The question is at which biaxial strain in the (001) plane the strain normal to the plane of Zr2HfTiN4 (Pmm2) reaches 0.963 %, within 0.090 %. We answer it with PET-MAD-S 1.6 calculations in UPET 0.3.1. For this question, the choice is limited to -2, -1, +1 and +2 %, since those are the only settings at which runs are possible.

Run 1 is at -1 % and yields 0.462 %. The current value is too low, and a crystal that is stretched in a plane usually gets thinner across it. This points to -2 % as the next setting. The run gives 0.911 %. This is acceptably close to the target of 0.963 %, so the search is complete.